We want to find the biaxial strain in the (001) plane at which ZrHfO4 (P-4m2) attains a minimum direct gap of 5.89 eV, to within 0.02 eV. This is done with a series of calculations using G0W0@LDA in ABINIT. Before these calculations, the crystal structures had been relaxed with a different method, namely PBEsol. A run is possible at each of 0, +0.5, +1 and +1.5 %, and these are the only settings we can use.

Starting at 0 %, we obtain 6.22 eV.

With the first setting at the end of the range giving a value that is too high, there is only one direction left in which to look. The search therefore continues with +1 %, which yields 6.00 eV.

If the last two results are joined by a straight line, the target falls at about +1.50 %. The closest setting on offer is +1.5 %, which gives 5.88 eV.

This lies within the tolerance of the target, so the search ends here.